### Which of the crystals of two elements has the wanted minimum optical phonon frequency

We want to find, among 11 crystals of two elements, a crystal whose minimum optical phonon frequency is 54.1 cm⁻¹, allowing 10.0 cm⁻¹. The minimum optical phonon frequency is calculated for one candidate after another with optB88-vdW in SIESTA. For each candidate the mean nearest-neighbour distance is known from earlier calculations, and the values are as follows.

| candidate | mean nearest-neighbour distance (Å) |
|---|---|
| VSi2 (I4/mmm) | 2.577 |
| CuCl (P4/nmm) | 2.430 |
| TaB2 (P6/mmm) | 2.011 |
| MgTe (wurtzite) | 2.818 |
| TaAl3 (I4/mmm) | 2.738 |
| Al2Ru (I4/mmm) | 2.623 |
| SnSe (Pnma) | 2.827 |
| GaN (wurtzite) | 1.974 |
| AgPd (WC type) | 2.842 |
| BN (Fmm2) | 1.461 |
| ZrS2 (CdI2 type) | 2.576 |

In earlier results for crystals of two elements, the mean nearest-neighbour distance and the minimum optical phonon frequency mostly move in opposite directions: a larger mean nearest-neighbour distance tends to come with a lower minimum optical phonon frequency. This informs which candidate we take.

Our first choice is Al2Ru. The result is 240.9 cm⁻¹. Since the value is too high, we pick a candidate with a larger mean nearest-neighbour distance. That is SnSe, at 2.827 Å, which yields 17.6 cm⁻¹. From a linear estimate based on the last two results, the target lies at a mean nearest-neighbour distance of about 2.794 Å. The nearest remaining candidate, MgTe with 2.818 Å, gives 50.3 cm⁻¹. The search is complete after three runs, since this crystal meets the requirement.